Question: at which strain along [0001] under uniaxial stress does the mean nearest-neighbour distance of AgPt (WC type) reach 2.7580 Å, within 0.0007 Å? We answer it with calculations using WC in GPAW. The available settings are 0, +0.75, +1.5 and +2.25 %. There are no runs at any other setting.

First run, at 0 %: 2.7675 Å. Too high at an extreme setting means the search can only move one way. The next run uses +0.75 % and returns 2.7624 Å.

On a straight line through the last two results, the target sits at about +1.40 %. At +1.5 %, the nearest setting, we get 2.7576 Å. That is within the tolerance, so the search stops here.